The task: find one of 8 crystals that contain antimony whose minimum optical phonon frequency is 27.62 cm⁻¹, within 3.00 cm⁻¹. We calculate candidates one by one with PET-OMAD-S in UPET. We already know the volume per atom of every candidate from earlier calculations. Here they are.

| candidate | volume per atom (Å³) |
|---|---|
| Al3Ga2Sb3As2 (Cm) | 26.345 |
| Ga2SbAs3 (P3m1) | 25.898 |
| TiNiSb (half-Heusler) | 16.864 |
| Ti4Sb2AsP (P2/m) | 18.279 |
| NaZnSb (P4/nmm) | 23.807 |
| Al7SbAs6 (R3m) | 23.707 |
| Al2InSbAs2 (I-4m2) | 26.634 |
| TaNbSb2 (Imm2) | 20.720 |

The choice follows a trend from earlier results for crystals that contain antimony: a larger volume per atom mostly comes with a lower minimum optical phonon frequency.

1. First we calculate Ti4Sb2AsP. We get 62.12 cm⁻¹.
2. The result lies above the target. The next candidate needs a larger volume per atom. We take TaNbSb2 (20.720 Å³) and get 109.67 cm⁻¹.
3. TaNbSb2 breaks the rule of thumb. Its result moves away from the target. The volume per atom alone does not decide. We continue. We need a lower value, so we move to a larger volume per atom. Ga2SbAs3 has 25.898 Å³ and gives 27.22 cm⁻¹.

This is the crystal we are looking for, so the search ends.